### Finding a given elastic constant C44 among crystals of the ReO3 type

Candidates: 8 crystals of the ReO3 type. Target elastic constant C44 18 GPa ± 2 GPa. One calculation per candidate, PET-OMat-S, UPET. Earlier calculations give the following volume per atom for the candidates.

| candidate | volume per atom (Å³) |
|---|---|
| YH3 | 19.30 |
| OsO3 | 13.42 |
| YF3 | 20.92 |
| Cu3N | 13.84 |
| YCl3 | 36.81 |
| MoO3 | 13.88 |
| ReO3 | 13.62 |
| YBr3 | 43.54 |

Among crystals of the ReO3 type, those with a larger volume per atom have mostly had a lower elastic constant C44 in earlier results, so the search uses volume per atom as a guide. Run 1, YBr3: elastic constant C44 7 GPa. This is too low, so the next candidate has a smaller volume per atom: YCl3, with 36.81 Å³. It gives 7 GPa. To bring the result up, YH3 is calculated next, with a smaller volume per atom of 19.30 Å³. It gives 5 GPa. Away from the target with YH3, contrary to what volume per atom suggested. Continuing the search. To bring the result up, Cu3N is calculated next, with a smaller volume per atom of 13.84 Å³. It gives 18 GPa. Accepted as the crystal looked for. Total: four runs.